We want to find the pressure at which SiGe2 (Imm2) has a minimum optical phonon frequency of 79.38 cm⁻¹, give or take 0.50 cm⁻¹. To find it, we run PBEsol calculations in VASP. The available settings are limited to 0, 2, 4 and 8 GPa.

The first calculation is done at 4 GPa. It comes out at 76.15 cm⁻¹. The result falls short of the target, but one point alone gives no direction. A second run at 0 GPa yields 83.27 cm⁻¹. Drawing a straight line through the last two results, we expect the target near 2.2 GPa. We take the closest available setting, 2 GPa, and get 79.36 cm⁻¹. The search is complete after three runs. The setting 2 GPa gives 79.36 cm⁻¹, which meets the target of 79.38 cm⁻¹.